### Searching crystals that contain sulfur for a target density

The search covers 13 crystals that contain sulfur, looking for a density of 7.0 g/cm³ with a tolerance of 0.2 g/cm³. Each candidate is calculated separately with r2SCAN in VASP.

Known values of mean atomic mass for the candidates are as follows.

| candidate | mean atomic mass (u) |
|---|---|
| MoS (rock salt) | 64 |
| CuSF4 (I4/mcm) | 29 |
| Ge2TeS (P4/mmm) | 76 |
| TlAgS2 (P3m1) | 94 |
| Y2CoS4 (spinel) | 52 |
| BiS2N (R-3m) | 72 |
| SnS2 (CdI2 type) | 61 |
| Au2S (Pn-3m) | 142 |
| Rb2BaS2 (P-3m1) | 74 |
| ZnS2 (fluorite) | 43 |
| WS (rock salt) | 108 |
| ZnS2 (Pa-3) | 43 |
| Te3S (Cu3Au type) | 104 |

For crystals that contain sulfur, earlier results link a higher mean atomic mass with a higher density in most cases, which indicates where to look next.

For Au2S, the first candidate, the result is 9.6 g/cm³. The next candidate, WS, has a lower mean atomic mass of 108 u, chosen because the last result was too high. Its result is 11.1 g/cm³. Against the rule of thumb, the value for WS is further from the target than before. The mean atomic mass is therefore not all that counts, and further candidates follow. Since the result exceeds the target, the next choice is Y2CoS4, whose mean atomic mass of 52 u is lower. It yields 3.7 g/cm³. From a linear estimate, the target should correspond to a mean atomic mass of about 77 u. Next is Ge2TeS, whose mean atomic mass of 76 u is nearest to that, giving 5.4 g/cm³. A value that is too low calls for a higher mean atomic mass, so TlAgS2, whose mean atomic mass is 94 u, is calculated next, giving 6.0 g/cm³. With the result below the target, the search moves to a higher mean atomic mass and takes Te3S (104 u), which gives 6.9 g/cm³. With this result the crystal sought is found, and no further candidates are examined.